Picking one of the crystals that contain yttrium by its shear modulus

We go through 11 crystals that contain yttrium one at a time, computing the shear modulus with PET-MAD-S 1.6 in UPET, until one lands within 3 GPa of 114 GPa.

Earlier calculations give the formation energy for each candidate, listed in the table below.

| candidate | formation energy (eV/atom) |
|---|---|
| Y2Sc3InN6 (Pm) | −1.67 |
| YSc2InN4 (P4mm) | −1.56 |
| YN (NiAs type) | −1.64 |
| LaYPt4Si4 (P4mm) | −1.17 |
| Y2Sc5InN8 (P4/mmm) | −1.82 |
| YB6 (Pm-3m) | −0.48 |
| Y3CdN (Pm-3m) | −1.03 |
| YInPd (half-Heusler) | −0.76 |
| Y6ZnGaC2 (Fm-3m) | −0.51 |
| YGaIn2N4 (P3m1) | −0.58 |
| Y3Sc2InN6 (P3m1) | −1.70 |

Within crystals that contain yttrium, earlier results show that a higher formation energy mostly means a lower shear modulus. The search relies on this rule for these crystals only.

1. We begin the search at Y2Sc3InN6, which yields 61 GPa.
2. That is too low, so we move to a crystal with a lower formation energy: Y2Sc5InN8, at −1.82 eV/atom. It gives 135 GPa.
3. A straight line through the last two results puts the target at a formation energy of about −1.78 eV/atom. Of the candidates left, Y3Sc2InN6 comes nearest (−1.70 eV/atom) and gives 114 GPa.

The result meets the target of 114 GPa, so this crystal is the answer.